The goal here is to find the shear strain between [100] and [001] at which Al2GaInN4 (I-42m) has a band gap of 2.914 eV, within 0.006 eV. We answer this with HSE06@PBE, using GPAW 26.7.0. The structures used here come from an earlier relaxation with PBE, not with the method of the present calculations. The runs can only be made at the following settings: 0, +2.25, +4.5 and +6.75 %.

We start at 0 %. This gives 2.927 eV. The first run was made at an extreme setting, and the result was above the target. This leaves settings on one side only. We therefore try +2.25 % next and obtain 2.911 eV. That is close enough to 2.914 eV, and no further runs are needed. Between the runs, an interpolation gives about +1.83 % as the point where the value equals 2.914 eV exactly.